Sought: which of 11 crystals that contain platinum has a maximum atomic spin moment of 2.8 μB, within 0.1 μB. The maximum atomic spin moment is calculated with PBEsol in FLEUR, one candidate at a time. The geometries used here come from an earlier relaxation with PBE.

Earlier calculations give the following values of density of states near the Fermi level for the candidates.

| candidate | structure | DOS within 0.2 eV of the Fermi level (states/eV per atom) |
|---|---|---|
| FeNi2Pt | C2/m | 1.3 |
| Ni3Pt | Fm-3m | 1.8 |
| MnFe2CoPt2 | P2/m | 0.9 |
| NiPt2Ru | P4/mmm | 1.4 |
| Fe2NiPt3 | P2/m | 1.0 |
| MnFeNiPt | Pmmm | 1.1 |
| MnFe4Ni3Pt2 | P4mm | 0.8 |
| FeNiPt2 | P4/mmm | 0.8 |
| FeCo2Ni4Pt | P4mm | 1.0 |
| MnPtSb | half-Heusler | 0.3 |
| MnFePt2 | I-4m2 | 0.8 |

Among crystals that contain platinum, a higher density of states near the Fermi level has mostly gone with a smaller maximum atomic spin moment in earlier results. The choice is guided by this.

The search starts with FeNiPt2, for which a maximum atomic spin moment of 3.2 μB is obtained.

The value lies above the target. A higher density of states near the Fermi level is therefore sought, and MnFe2CoPt2, at 0.9 states/eV per atom, gives 3.4 μB.

The rule of thumb fails for MnFe2CoPt2: its result lies further from the target. The density of states near the Fermi level therefore does not decide alone. More candidates follow. To bring the result down, MnFeNiPt is calculated next, with a higher density of states near the Fermi level of 1.1 states/eV per atom. It gives 3.3 μB.

The result is too high, so a crystal with a higher density of states near the Fermi level is taken next: FeNi2Pt, with 1.3 states/eV per atom. It gives 2.8 μB.

The target of 2.8 μB is met by this crystal. The search is complete after four runs.